Lattice parameter a across crystals with the Heusler structure and choice of a crystal with the wanted value

Calculations with MACE-MPA-0 (MACE 0.3.16) were run on one candidate after the other to find which of 10 crystals with the Heusler structure has a lattice parameter a of 5.683 Å, with a tolerance of 0.070 Å.

Each candidate's mean atomic mass, known before the search, is shown below.

| candidate | mean atomic mass (u) |
|---|---|
| VMn2Al | 47 |
| HfV2Si | 77 |
| Sr2CdHg | 122 |
| TaAlOs2 | 147 |
| Lu2MgIn | 122 |
| ZrGaCo2 | 70 |
| Ni2AuSb | 109 |
| Al2NiCu | 44 |
| MnAlCo2 | 50 |
| GdLuIn2 | 140 |

Earlier results for crystals with the Heusler structure show that those with a higher mean atomic mass mostly have a larger lattice parameter a. This trend guided the choice of candidates. The first candidate is HfV2Si, with a calculated lattice parameter a of 6.201 Å. Too high. A crystal with a lower mean atomic mass is chosen, MnAlCo2 (50 u), and gives 5.721 Å. With 5.721 Å, MnAlCo2 meets the target after two runs.